# Finding a target Fermi velocity in crystals of the CdI2 type that contain tellurium

Among 9 crystals of the CdI2 type that contain tellurium, we look for a Fermi velocity of 5.35 ×10⁵ m/s within 0.08 ×10⁵ m/s. Candidates are run one after another, with LDA in Elk. Geometries were taken from an earlier relaxation with PBE+D3(BJ).

For all candidates, the mean atomic mass is known in advance:

```json
[
  {"candidate": "HfTe2", "mean atomic mass (u)": 144.56},
  {"candidate": "VTe2", "mean atomic mass (u)": 102.05},
  {"candidate": "NbTe2", "mean atomic mass (u)": 116.04},
  {"candidate": "ZrTe2", "mean atomic mass (u)": 115.47},
  {"candidate": "RhTe2", "mean atomic mass (u)": 119.37},
  {"candidate": "PdTe2", "mean atomic mass (u)": 120.54},
  {"candidate": "IrTe2", "mean atomic mass (u)": 149.14},
  {"candidate": "TiTe2", "mean atomic mass (u)": 101.02},
  {"candidate": "PtTe2", "mean atomic mass (u)": 150.09}
]
```

Among crystals of the CdI2 type that contain tellurium, mean atomic mass and Fermi velocity mostly rise together: a higher mean atomic mass tends to mean a higher Fermi velocity. This guides our choice.

For TiTe2, the first candidate, the Fermi velocity is 4.53 ×10⁵ m/s. That falls short. A higher mean atomic mass should help, so we take ZrTe2 with 115.47 u. It yields 5.32 ×10⁵ m/s. This is the crystal we wanted. We stop here.